**Tuning the strain normal to the plane of AlIn3O6 (R3) by biaxial strain in the (0001) plane**

The aim was to find the biaxial strain in the (0001) plane at which the strain normal to the plane of AlIn3O6 (R3) came to 0.80 %, within 0.10 %. The runs used PBEsol in VASP. Only a fixed set of settings was available for the simulations: -1.6, -0.8, +0.8 and +1.6 %.

The search began at -1.6 %, which gave 1.53 %. With the current value too high, the search drew on a basic fact: a crystal that is stretched in a plane usually gets thinner across it. Following it, the next run was made at -0.8 % and gave 0.75 %. That was close enough to 0.80 %, and the search ended after two runs. Interpolated from the runs, the setting for exactly 0.80 % came out at about -0.851 %.